# Volume per atom of NaF (rock salt) as a function of strain along [110] under uniaxial stress

The strain along [110] under uniaxial stress giving NaF (rock salt) a volume per atom of 13.237 Å³ (within 0.010 Å³) is sought. Each run uses vdW-DF-cx in SIESTA. Runs are available only at -2, -1, 0, +1 and +2 %.

The first calculation, at +1 %, gives 13.159 Å³.

Value so far is too low. Since stretching a crystal usually gives it more volume, the next setting is +2 %, which gives 13.233 Å³. That meets the tolerance. No further runs needed.